**Finding the biaxial strain in the (001) plane at which ZnCd4Te5 (Imm2) has a given density**

Find the biaxial strain in the (001) plane for which the density of ZnCd4Te5 (Imm2) equals 5.756 g/cm³, within 0.007 g/cm³. The calculations use vdW-DF-C09 and run in SIESTA 5.4.2. The allowed settings are -3, -2, -1 and 0 %. We cannot run a calculation at any other setting.

We start at 0 %. The result is 5.743 g/cm³.

We have a value that is too low. It is known that stretching a crystal usually lowers its density. This points to −2 % as the next setting. That run gives 5.814 g/cm³.

Now the target is bracketed by −2 % and 0 %. A run at −1 % gives 5.777 g/cm³.

The settings −1 % and 0 % are neighbours. The target 5.756 g/cm³ lies between their results, but neither result is within the tolerance. The closest is 0 %, with 5.743 g/cm³. A straight line between the two results reaches the target at about −0.4 %.